Calculations with PBE in Elk 10.4.9 serve to find the biaxial strain in the (111) plane that brings the Drude plasma energy of W (bcc) to 7.63 eV, to within 0.02 eV. Structural relaxation preceded these calculations and used PBEsol. Calculations are available only at -2, -1, 0, +1 and +2 %, so the answer must be chosen from these settings.

At -1 %, the starting point, the result is 7.90 eV. The value is above the target. As a single point gives no direction, the next run is at 0 %, which yields 7.73 eV. A linear estimate from the last two results puts the target at about +0.6 %, so the run is made at +1 %, the closest setting available, and gives 7.63 eV. The target of 7.63 eV is thereby reached within the tolerance, after three runs in total.

The table that follows gives each run in turn, from first to last.

```
strain (%)  Drude plasma energy (eV)
-1                              7.90
0                               7.73
1                               7.63
```